CdCu2SnSe4 (I-42m): adjusting the biaxial strain in the (001) plane to match a given mean nearest-neighbour distance

Here is a search problem. For CdCu2SnSe4 (I-42m), at which biaxial strain in the (001) plane does the mean nearest-neighbour distance come to 2.454 Å within 0.001 Å? The runs use PBEsol in VASP 6.6.1. Keep in mind that results can be obtained for -0.5, 0, +0.5 and +1 % only, so those are the settings we can check.

Our first try is at 0 %, and it comes out at 2.451 Å. So far the result is too low. Here it helps that stretching a crystal usually moves its atoms apart. Following that, we move to +1 %, which gives 2.457 Å. A straight line through the last two runs reaches the target at about +0.50 %. The nearest available setting is +0.5 %, and it gives 2.454 Å. That is within the tolerance of the target, so no further runs are needed.

To keep track of the steps, the following table gives each run in turn, starting with the first.

```
strain (%)  mean nearest-neighbour distance (Å)
0                                         2.451
1                                         2.457
0.5                                       2.454
```